For W2MoSeS5 (Cm), the volume per atom depends on the strain along [010] under uniaxial stress. The search seeks a volume per atom of 18.377 Å³, within 0.020 Å³. The calculations use UPET with PET-MAD-S 1.6+D3(BJ). Runs can be made at -2, -1, 0, +1 and +2 % only.

A first calculation at 0 % yields 18.248 Å³.

The result so far was too low. Since stretching a crystal usually gives it more volume, the next run used +1 %. It gave 18.371 Å³.

This is close enough to the target. The search took two runs in all.